## Pressure as a control on the volume per atom of AlPO4 (P3_121)

At which pressure does the volume per atom of AlPO4 (P3_121) come to 10.58 Å³, within 0.20 Å³? Calculations with PBEsol in GPAW 26.7.0 are used to answer this. Only the settings 0, 5, 10 and 15 GPa were available for the runs.

At 0 GPa, the first run yields 13.17 Å³. With the value too high, the choice of the next setting follows from the fact that pressure lowers the volume per atom. It is 5 GPa, with a result of 11.59 Å³. According to a straight line through the two latest runs, the target should be met near 8.2 GPa. The nearest setting, 10 GPa, gives 10.68 Å³. That result lies close enough to 10.58 Å³, so no further run is needed.